## Search among crystals of space group C2/m for a crystal with a prescribed Fermi velocity

The aim was to identify, among 8 crystals of space group C2/m, a crystal whose Fermi velocity is 2.71 ×10⁵ m/s to within 0.30 ×10⁵ m/s, with each candidate calculated in turn by PBEsol in VASP 6.6.1.

Earlier calculations provide the volume per atom for every candidate, as summarized below.

```
candidate  volume per atom (Å³)
MnFeCo2                  10.922
Cu3Ru                    12.011
TiMo                     15.721
AlPb                     23.948
CdCuS2                   18.508
NbRe2Mo                  15.388
MnCoNi2                  10.729
MgIn2                    23.599
```

In earlier results for crystals of space group C2/m, crystals with a larger volume per atom mostly had a higher Fermi velocity as well, which guides the selection here. Calculated first, NbRe2Mo has a Fermi velocity of 6.25 ×10⁵ m/s. The value lies above the target, and the next candidate, MnCoNi2, has a smaller volume per atom of 10.729 Å³. It yields 2.40 ×10⁵ m/s. A linear estimate from the last two results places the target near a volume per atom of 11.104 Å³. The closest remaining candidate is MnFeCo2, with 10.922 Å³. It gives 2.56 ×10⁵ m/s. With this result, the search has found the crystal it was looking for, after three runs.